### Matching a desired lattice parameter a within crystals of space group Ia-3 that contain oxygen

Among 8 crystals of space group Ia-3 that contain oxygen, the one with a lattice parameter a of 9.933 Å, within 0.050 Å, was sought. The lattice parameter a was calculated for one candidate at a time with PBE in VASP 6.6.1. The mean atomic mass of each candidate is already known and is listed below.

| candidate | mean atomic mass (u) |
|---|---|
| Ga2O3 | 37.5 |
| Al2O3 | 20.4 |
| V2O3 | 30.0 |
| Lu2O3 | 79.6 |
| La2O3 | 65.2 |
| Sc2O3 | 27.6 |
| In2O3 | 55.5 |
| Y2O3 | 45.2 |

The selection was guided by earlier results for crystals of space group Ia-3 that contain oxygen, in which a higher mean atomic mass is mostly accompanied by a larger lattice parameter a.

For Lu2O3, the first candidate, the calculation gave 10.470 Å. The target having been exceeded, La2O3 was chosen for its lower mean atomic mass of 65.2 u. Its calculation gave 11.401 Å. The result for La2O3 moved away from the target, contrary to the rule of thumb, so the mean atomic mass does not alone determine the outcome. The search was continued. A crystal with a lower mean atomic mass was needed after this high value, and Sc2O3, at 27.6 u, was calculated, giving 9.914 Å. With this, the sought crystal was found after three runs in total.